### Search among crystals of space group P-43m that contain carbon for a target mean nearest-neighbour distance

Among 15 crystals of space group P-43m that contain carbon, a crystal is sought whose mean nearest-neighbour distance is 2.18 Å, within 0.02 Å. Each candidate is calculated in turn with PET-OMAD-S, using UPET.

The table below gives the known mean atomic mass of every candidate.

```
candidate  mean atomic mass (u)
Si3SnC4                   31.38
GeSn4C3                   72.94
SiSn3C4                   54.03
Si5C3                     22.06
Zr3HfC4                   62.53
Zr3SnC4                   55.05
SiGeP8C4                  28.33
Ta4GeC3                  104.06
Ge3Sn4C                   88.09
Si4Ge3C                   42.78
Si3GeC4                   25.62
Si3C5                     18.04
Si3PbC4                   42.44
SiGe3C4                   36.75
SiGeC4N8                  18.63
```

Earlier results for crystals of space group P-43m that contain carbon show that those with a higher mean atomic mass mostly have a larger mean nearest-neighbour distance. This guides the choice of candidates.

First, Ge3Sn4C is calculated, giving 2.40 Å. As the value is above the target, Zr3HfC4 is tried next, having a lower mean atomic mass (62.53 u). It yields 2.17 Å. This matches the target of 2.18 Å within the tolerance, so the search is complete.